# Solving for the biaxial strain in the (001) plane at which Ta2VC3 (Immm) reaches a target mean nearest-neighbour distance

At which biaxial strain in the (001) plane does the mean nearest-neighbour distance of Ta2VC3 (Immm) come to 2.170 Å, within 0.002 Å? We answer this with MACE-MPA-0 calculations in MACE 0.3.16. We can run the calculation at -2.4, -1.2, 0, +1.2 and +2.4 %, and at no other setting.

The search begins at 0 %. This gives 2.164 Å.

The value so far is too low. We know that stretching a crystal usually moves its atoms apart. The next setting is therefore +1.2 %. It gives 2.170 Å.

This is close enough. The search is complete after two runs.